### Search for the pressure that gives NaSbF6 (Fm-3m) a target minimum direct gap

The question is at which pressure the minimum direct gap of NaSbF6 (Fm-3m) reaches 6.32 eV, within 0.03 eV. Calculations with r2SCAN in VASP 6.6.1 answer it. Only the settings 0, 2.5, 5 and 10 GPa are available for runs.

At 0 GPa, the first run gives 6.11 eV.

Step one took the extreme setting. The value came out too low. This leaves settings on a single side. 2.5 GPa is chosen next. The result is 6.24 eV.

By a straight line through the last two points, the target lies near 4.0 GPa. 5 GPa is the nearest setting available. It yields 6.37 eV.

Between 2.5 GPa and 5 GPa there is no further setting. Their results enclose the target of 6.32 eV. Each result is outside the tolerance. The nearest is 5 GPa. It gives 6.37 eV. The target would be reached at about 4.0 GPa on a straight line.